Sought: the biaxial strain in its plane at which the effective hole mass of Sn2TeSe (single layer) reaches 0.235 mₑ, within 0.008 mₑ. This is answered by calculations with PBEsol in FLEUR. Prior to these calculations, all structures had been relaxed with HSE06. Calculations are possible at -1, 0, +1 and +2 % and at no other setting.

At -1 %, the first result is 0.150 mₑ. An extreme setting was used first and produced a result below the target. Only one side of the range is left to search. 0 % gave 0.189 mₑ. The last two runs, joined by a straight line, point to about +1.2 %. At +1 %, the nearest available, 0.237 mₑ is obtained. The target is reached within the tolerance, and the search is stopped.